The task here is to find the biaxial strain in the (100) plane at which the volume per atom of Cd3Ni4Si3 (Pm) comes to 14.704 Å³, within 0.020 Å³. We answer it by calculation with PBEsol in VASP 6.6.1. For this question the available settings are 0, +0.8, +1.6 and +2.4 %, and the answer must be drawn from among them.

The search starts at 0 %, where the calculation gives 14.483 Å³. The value so far is too low. Since stretching a crystal usually gives it more volume, the next setting lies on the side that corrects this, and it is +1.6 %. It gives 14.708 Å³. This lies within the tolerance of the target, so the search ends after two runs.